Using SevenNet-0 in SevenNet 0.13.0, we calculate the bulk modulus of 15 crystals of space group I4/mmm one by one until one reaches 130.5 GPa, within 7.0 GPa. The following table collects the volume per atom of the candidates from earlier calculations.

| candidate | volume per atom (Å³) |
|---|---|
| Ce2AsO2 | 18.8 |
| Ba3Zr2O7 | 16.7 |
| CaZn2O3 | 11.5 |
| Na5In3O4 | 17.8 |
| Ta2NbC3 | 11.3 |
| Fe2CoPt | 12.5 |
| Ca3Ru2O7 | 12.7 |
| TiAl8Co4 | 13.5 |
| Hf2TiC2O | 11.6 |
| Ba4ZrHfSn2O12 | 14.9 |
| ThGeTe | 27.5 |
| CrBe12 | 8.2 |
| Fe2Ni5Ir | 11.5 |
| CaSc2CO2 | 15.3 |
| Ba4CdO5 | 20.6 |

For crystals of space group I4/mmm, previous results suggest a simple guide: where the volume per atom is larger, the bulk modulus is mostly lower. The candidates are picked with this in mind. We begin with Ca3Ru2O7. Its bulk modulus comes out as 151.8 GPa. The value is too high. A larger volume per atom should help, so TiAl8Co4 (13.5 Å³) is next. Its result is 131.8 GPa. This is close enough to 130.5 GPa, so this crystal is the answer to the search.